We want to know at which biaxial strain in the (10-10) plane the strain normal to the plane of MgCdS2 (R3m) comes to 3.49 %, allowing a deviation of 0.30 %. Calculations with MACE-MPA-0 in MACE give the answer. Keep in mind that the settings are fixed in advance. Only -3, -1.5, +1.5 and +3 % can be used.

The first run, at +3 %, gives -2.99 %. At this point the value is too low. It is known that a crystal that is stretched in a plane usually gets thinner across it, so the search moves to +1.5 %. The result there is -1.55 %. The last two runs define a straight line, which crosses the target at about -3.8 %. At -3 %, the nearest available setting, the result is 3.38 %. With this result close enough to 3.49 %, the search ends after three runs.

All runs described so far are summarised below, in the order in which they were performed.

| strain (%) | normal strain (%) |
|---|---|
| 3 | -2.99 |
| 1.5 | -1.55 |
| -3 | 3.38 |